Using PBEsol in GPAW, we search for the pressure at which Zn5CdS6 (P3m1) has a lattice parameter c of 18.870 Å, to within 0.005 Å. Calculations are available only at 0, 0.5, 1 and 1.5 GPa.

The calculation at 0 GPa, the starting point, gives 18.943 Å. It is known that pressure usually shortens the lattice parameters. As the result was too high, the search moved to 0.5 GPa and obtained 18.907 Å.

From the last two runs, a linear estimate puts the target at about 1.01 GPa. The closest available setting is 1 GPa, which gives 18.871 Å. This value falls within the tolerance, and no further runs are needed.